### Setting the volume per atom of AlBN2 (P-6m2) by share of N replaced by P

Which share of N replaced by P gives AlBN2 (P-6m2) a volume per atom of 22.01 Å³? A deviation of up to 0.50 Å³ is accepted. The volume per atom is calculated with rVV10 in VASP 6.6.1. The available settings are 0, 25, 75 and 100 %. No others can be computed.

The first run, at 75 %, gives 18.91 Å³. The value is too low. One run cannot tell the direction. We try 0 % next and get 11.80 Å³.

That step made the result worse. Going the other way, to 100 %, gives 21.77 Å³. This is within the tolerance. The search ends.